## Search over pressure for a target density in TiVMoN3 (P3m1)

At which pressure does the density of TiVMoN3 (P3m1) come to 6.945 g/cm³, within 0.007 g/cm³? We answer this with calculations using PBE in VASP. The setup permits runs at 0, 1.5, 3, 4.5 and 6 GPa. No intermediate or further settings enter the calculation.

We start at 6 GPa and obtain 7.042 g/cm³. The current value is too high. Since pressure raises the density, the search moves to 4.5 GPa, which gives 7.010 g/cm³. A straight line through the last two runs reaches the target at about 1.5 GPa. The nearest available setting is 1.5 GPa, and it gives 6.945 g/cm³. The value falls within the tolerance. We stop the search.